The task is to find the biaxial strain in the (001) plane at which AlGa2As2P (C2) has a minimum direct gap of 1.872 eV, within 0.020 eV, using HSE06@PBE in GPAW. These calculations use structures previously relaxed with PBEsol. Calculations are available only at 0, +0.75, +1.5 and +2.25 %.

At 0 %, the first run gives 2.062 eV. At the first setting, which lies at one end of those available, the value is too high. It follows that the next candidate is +1.5 %. This run gives 1.865 eV. That lies close enough to the target of 1.872 eV, and the search stops here. Between the runs, exactly 1.872 eV corresponds to about +1.447 %.